The search covers 12 crystals of three elements. The goal is a bulk modulus of 43.42 GPa within 5.00 GPa, calculated for each candidate in turn with GFN1-xTB in tblite.

The table below lists the volume per atom of each candidate, taken from earlier calculations.

```
candidate,structure,volume per atom (Å³)
Al8As5P3,R3m,21.5
Si5SnN8,F-43m,9.4
Al5InP6,Cm,22.3
Si10GeSn,Cm,22.8
TaSi3Ge4,Amm2,22.7
ZrSi5N8,Pm,12.0
SiGe7Sn2,Imm2,25.4
Be4CdTe5,I-4m2,23.6
Ag4BrCl3,P-43m,28.7
Si5SnC6,P31m,11.6
In4AsN3,P-43m,19.4
ZnPb4Se5,I4/mmm,25.5
```

Among crystals of three elements, those with a larger volume per atom mostly have a lower bulk modulus in earlier results, and this guides our choice.

The first candidate is Al5InP6, and its bulk modulus comes out as 68.90 GPa. To bring the value down, you take SiGe7Sn2, with a larger volume per atom (25.4 Å³), and obtain 69.67 GPa. With SiGe7Sn2, the value moves the wrong way. The volume per atom does not tell the whole story, so you keep searching. To bring the value down, you take Ag4BrCl3, with a larger volume per atom (28.7 Å³), and obtain 40.00 GPa. That matches the target of 43.42 GPa, and the search ends after three runs.